We seek the strain along [110] under uniaxial stress at which the uniaxial stress of SrC2 (I4/mmm) reaches −3.7 GPa within 0.3 GPa, using calculations with PBEsol+D4 in the unnamed plane-wave code. Computations were restricted to -3, -1.5, +1.5 and +3 %.

The calculation at +1.5 % comes first and gives 1.4 GPa. −3 % is chosen next because the value is too high and more stretching needs more tensile stress. It gives −3.7 GPa. This lies within tolerance, so the search stops after two runs.